To find the pressure that gives LaScSi2O7 (C2) a band gap of 4.82 eV within 0.01 eV, I ran a series of PBEsol calculations with GPAW. I could run the calculations only at the following settings: 0, 4, 8, 12 and 16 GPa.

The starting point was 12 GPa, where the value came out as 4.99 eV. Too high a value and no indication of direction led to a second run, at 4 GPa, which yielded 4.82 eV. The result meets the target of 4.82 eV within the tolerance, which ended the search after two runs.